## Exercise: the pressure that gives Hf3Ti3C4 (P3m1) a chosen lattice parameter c

The lattice parameter c of Hf3Ti3C4 (P3m1) is to reach 15.23 Å, within 0.03 Å, by a suitable choice of pressure. Calculations with WC in SIESTA 5.4.2 find it. The search is restricted to 0, 4, 8, 12 and 16 GPa, since no other settings can be run.

A first run at 0 GPa yields 15.67 Å. So far the result is too high, and pressure usually shortens the lattice parameters. This points to 8 GPa, which gives 15.35 Å. A linear estimate gives about 11.0 GPa. The nearest setting that can be run is 12 GPa. It gives 15.22 Å. This is within the tolerance, and the search stops here, after three runs.